This section traces a search for the biaxial strain in the (100) plane at which the density of SrCaCu2Se4 (P4/mmm) equals 4.993 g/cm³, within 0.008 g/cm³, based on MACE-MPA-0 calculations performed in MACE 0.3.16. It should be kept in mind that the calculations were restricted to -2.25, -1.5, -0.75 and 0 %.

A first calculation at 0 % gives a value of 4.889 g/cm³. The current value is too low, and the physics offers a clear guide here: stretching a crystal usually lowers its density. Following this, the search turns to −1.5 %, where the value is 4.997 g/cm³.

That result is close enough to the target, so no further runs are needed. In total the search took two runs. Interpolated between the runs, the setting for exactly 4.993 g/cm³ is about −1.444 %.